This experiment searches 16 crystals that contain zirconium for a bulk modulus of 147.6 GPa, allowing 5.0 GPa either way. Each candidate is calculated separately with PET-OMAD-S, using UPET. Earlier calculations give the volume per atom for every candidate, as the following table shows.

<table>
<tr><th>candidate</th><th>volume per atom (Å³)</th></tr>
<tr><td>ZrBe12 (I4/mmm)</td><td>9.0</td></tr>
<tr><td>ZrCu2N2 (P-3m1)</td><td>10.8</td></tr>
<tr><td>Zr3TiC4 (Pm-3m)</td><td>12.1</td></tr>
<tr><td>Zr2Nb2CN3 (P4mm)</td><td>11.3</td></tr>
<tr><td>Zr3MoC4 (C2/m)</td><td>11.9</td></tr>
<tr><td>ZrHfTi2N4 (R3m)</td><td>10.5</td></tr>
<tr><td>Zr3Hf2N5 (R-3m)</td><td>11.6</td></tr>
<tr><td>ZrSn3S8 (R-3m)</td><td>23.0</td></tr>
<tr><td>ZrHf2N4 (R3m)</td><td>13.1</td></tr>
<tr><td>Lu3ZrN4 (Pm-3m)</td><td>12.4</td></tr>
<tr><td>ZrHfSi4 (F222)</td><td>16.0</td></tr>
<tr><td>Zr3PC (R3c)</td><td>17.4</td></tr>
<tr><td>ZrHf2B6 (R-3m)</td><td>9.9</td></tr>
<tr><td>ZrWGe (Ima2)</td><td>17.0</td></tr>
<tr><td>ZrInCu2 (Heusler)</td><td>15.9</td></tr>
<tr><td>ZrRh3 (Cu3Au type)</td><td>14.8</td></tr>
</table>

A guide for the search comes from earlier results for crystals that contain zirconium. Within this group, a larger volume per atom mostly goes with a lower bulk modulus. The first run is for ZrHfTi2N4 and gives 253.3 GPa. The value is too high, so the search turns to a larger volume per atom: ZrWGe, at 17.0 Å³, gives 177.5 GPa. The value is too high. We move to a larger volume per atom and take Zr3PC (17.4 Å³), which gives 146.8 GPa. With this the search is complete. This crystal meets the target of 147.6 GPa within the tolerance.